A formation energy of -1.549 eV/atom, within 0.100 eV/atom, is sought among 12 crystals that contain strontium. Candidates are calculated one after another with r2SCAN in VASP. The following table shows the volume per atom for each candidate, taken from earlier calculations.

| candidate | structure | volume per atom (Å³) |
|---|---|---|
| Sr2WTeO8 | I-4 | 14.80 |
| Sr3As4 | Fdd2 | 28.82 |
| SrMg2O3 | Immm | 12.19 |
| SrCaTi2O6 | Amm2 | 11.79 |
| Ba2SrCaTi4O12 | I4mm | 12.33 |
| Sr2I2O | Cmmm | 31.11 |
| BaSrScNbO6 | R3 | 13.63 |
| SrTi2PbO6 | P4mm | 12.24 |
| Sr3Zr2HfO9 | Cmmm | 14.15 |
| BaSrO2 | P-6m2 | 18.73 |
| SrAl2C2 | P-3m1 | 14.12 |
| SrMnCuAs2 | I-4m2 | 20.63 |

The search was guided by earlier results for crystals that contain strontium. In these, the formation energy is mostly higher where the volume per atom is larger.

1. The first calculation, for BaSrScNbO6, gives -3.459 eV/atom.
2. The result is too low. The next crystal, SrMnCuAs2, has a larger volume per atom of 20.63 Å³. It yields -0.768 eV/atom.
3. The last two results define a straight line. It reaches the target near a volume per atom of 18.60 Å³. BaSrO2, with 18.73 Å³, is closest. It yields -2.840 eV/atom.

Of the values computed in three runs, the one for SrMnCuAs2 (-0.768 eV/atom) came closest. By those results and the search rule, the wanted crystal should have a volume per atom between 18.73 Å³ and 20.63 Å³. No untried candidate falls there, so the search ends without a result.